## Picking out one of the crystals of space group Imm2 that contain oxygen by its effective electron mass

We're looking among 11 crystals of space group Imm2 that contain oxygen for one with an effective electron mass of 0.88 mₑ, give or take 0.04 mₑ. Each candidate is calculated with PBEsol in VASP 6.6.1, one after the other. The structures weren't relaxed again. They had been relaxed with PBE before.

The table below lists the band gap for every candidate, taken from earlier calculations.

```
candidate  band gap (eV)
ZrHfTi2O8           2.24
ZrTi2GeO8           1.40
Zr2HfGeO8           2.03
Li4Ag4SO3           1.08
SrHfAl2O6           3.95
HfTi2GeO8           1.39
Zn3SO2              0.36
BaHfAl2O6           3.77
HfAl2PbO6           2.93
HfGeSn2O8           1.38
Li4Ag4S3O           1.27
```

For crystals of space group Imm2 that contain oxygen, the band gap and the effective electron mass have mostly risen together in earlier results: a larger band gap, a larger effective electron mass. That tells us where to look next.

The first candidate is HfGeSn2O8, which gives 0.24 mₑ. The result is below the target, so we pick a crystal with a larger band gap, namely HfAl2PbO6 at 2.93 eV, and get 1.10 mₑ. A straight line through the last two results puts the target at a band gap of about 2.53 eV. Of the crystals left, ZrHfTi2O8 comes nearest with 2.24 eV, and it gives 1.23 mₑ. The rule of thumb doesn't hold for ZrHfTi2O8: the result got further from the target, so other things matter besides the band gap. We're over the target, so the next candidate should have a smaller band gap. HfTi2GeO8 has 1.39 eV, and it comes out at 0.87 mₑ. That meets the target of 0.88 mₑ within the tolerance, so this crystal is the answer. The search took four runs.